Selecting among crystals that contain iron by net spin moment per atom

We look among 13 crystals that contain iron for one with a net spin moment per atom of 1.02 μB, to within 0.05 μB. Each candidate is calculated separately with PBEsol in SIESTA 5.4.2.

For each candidate we already have the density of states near the Fermi level from previous calculations, as listed here:

```
candidate            DOS within 0.2 eV of the Fermi level (states/eV per atom)
La2ScFeSe6 (Fm-3m)                                                       0.527
FeNi3 (I4/mmm)                                                           0.982
Fe7Ni (Cmmm)                                                             0.972
FeNiPdPt (Pmmm)                                                          0.814
FeCo2Pt (P2/m)                                                           0.896
CrFeTe2 (P-3m1)                                                          0.568
FeNi2Pt (Pmmm)                                                           1.017
Al2Fe6C (P4/mmm)                                                         0.751
Sr2FeBiO6 (Fm-3m)                                                        0.171
ZrFe2 (cubic Laves)                                                      0.749
MnFeCo2Ni (Fmm2)                                                         1.461
FeCoPt (Imm2)                                                            1.096
Fe3Pd4Pt (P4/mmm)                                                        0.752
```

Among crystals that contain iron, a higher density of states near the Fermi level has mostly gone with a larger net spin moment per atom in earlier results, and this guides which candidate to try next.

The calculation for Fe3Pd4Pt, our first candidate, returns 1.37 μB.

To bring the value down toward the target, we try a lower density of states near the Fermi level. La2ScFeSe6, at 0.527 states/eV per atom, gives 0.09 μB.

The last two results, joined by a straight line, indicate a density of states near the Fermi level of about 0.690 states/eV per atom. The next candidate is therefore ZrFe2, whose density of states near the Fermi level of 0.749 states/eV per atom is closest, and the calculation gives 1.01 μB.

This is close enough to the target, and the search among the candidates ends here after three runs.